Calculations with TASK, performed in VASP 6.6.1, were used to establish at which pressure the minimum direct gap of SeCO (R3m) came to 4.86 eV within a tolerance of 0.04 eV. The calculations used structures that had previously been relaxed with HSE06+D3. Runs were possible only at the following settings: 0, 1, 2 and 4 GPa.

The first run, at 0 GPa, gave 5.39 eV. Because the opening run sat at an extreme of the range and its result exceeded the target, the search continued from the one side left open. Setting 2 GPa was tried next and yielded 4.88 eV. As this was within the tolerance, the search stopped at that point.